Target lattice parameter c of TaNbC2 (P-3m1) and the corresponding pressure

We require the pressure that brings the lattice parameter c of TaNbC2 (P-3m1) to 8.9496 Å (tolerance 0.0060 Å). Runs were made with MACE 0.3.16 at the MACE-MPA-0 level. The settings that can be calculated are 0, 4, 8, 12 and 16 GPa. Values in between cannot be run.

A first calculation at 12 GPa yields 8.8538 Å. The result stands too low, and pressure usually shortens the lattice parameters. On that basis 4 GPa is chosen next and gives 8.9165 Å.

Drawing a straight line through the two most recent results puts the target near -0.2 GPa. At 0 GPa, the closest available setting, the result is 8.9527 Å. The value falls within tolerance, which concludes the search after three runs.